To identify the biaxial strain in its plane giving a band gap of 0.744 eV (tolerance 0.009 eV) for Sb2Te2Se (single layer), we performed PBE calculations in VASP at several settings. Runs are available at 0, +0.5, +1 and +2 % and at no other settings.

A calculation at +2 % gives a value of 0.608 eV. Since the first run was made at an extreme setting and the value obtained was too low, the remaining settings all lie on one side. Of these, +1 % is the next, and it gives 0.690 eV.

From the last two runs, a linear estimate puts the target at approximately +0.34 %. At +0.5 %, the closest available setting, the value is 0.739 eV. With the target of 0.744 eV now matched within the tolerance, the search ends after three runs.

For completeness, the calculations are collected in the following table in chronological order.

| strain (%) | band gap (eV) |
|---|---|
| 2 | 0.608 |
| 1 | 0.690 |
| 0.5 | 0.739 |